## Searching crystals that contain sodium for a specified formation energy

The task is to find which of 12 crystals that contain sodium has a formation energy of -0.44 eV/atom, within 0.10 eV/atom. The formation energy is calculated for one candidate at a time with r2SCAN in VASP.

Earlier calculations give the following values of mean nearest-neighbour distance for the candidates.

```json
[
  {"candidate": "Na2Hf3Cl8", "structure": "R3m", "mean nearest-neighbour distance (Å)": 2.6062},
  {"candidate": "NaLaRu2O6", "structure": "Imm2", "mean nearest-neighbour distance (Å)": 2.0564},
  {"candidate": "Na2SnBi5", "structure": "I4/mmm", "mean nearest-neighbour distance (Å)": 3.4444},
  {"candidate": "NaLiTa2O6", "structure": "R3", "mean nearest-neighbour distance (Å)": 1.9819},
  {"candidate": "NaPb", "structure": "R-3m", "mean nearest-neighbour distance (Å)": 3.3561},
  {"candidate": "NaHgSb", "structure": "P4/nmm", "mean nearest-neighbour distance (Å)": 3.0549},
  {"candidate": "Na2Ti3Cl8", "structure": "R3m", "mean nearest-neighbour distance (Å)": 2.5157},
  {"candidate": "K3NaAg8S6", "structure": "Cm", "mean nearest-neighbour distance (Å)": 2.6478},
  {"candidate": "Na3ScBr4F2", "structure": "I4/mmm", "mean nearest-neighbour distance (Å)": 2.4394},
  {"candidate": "NaVMnF6", "structure": "P4_2nm", "mean nearest-neighbour distance (Å)": 1.9922},
  {"candidate": "NaInW2O8", "structure": "I-4", "mean nearest-neighbour distance (Å)": 1.8951},
  {"candidate": "Ba6Na2PN", "structure": "P-3m1", "mean nearest-neighbour distance (Å)": 3.1225}
]
```

The selection relies on a trend seen in earlier results for crystals that contain sodium: a larger mean nearest-neighbour distance mostly accompanies a higher formation energy.

The search begins with Na2Hf3Cl8, which gives -1.74 eV/atom. With the value too low, the next choice is NaPb, whose mean nearest-neighbour distance of 3.3561 Å is larger. The calculation gives -0.15 eV/atom. The last two results, taken on a straight line, reach the target at a mean nearest-neighbour distance of approximately 3.2193 Å. The candidate closest to this value is Ba6Na2PN (3.1225 Å), for which the result is -0.47 eV/atom. The value is within the tolerance of the target, so this is the crystal that was looked for, and three runs were needed.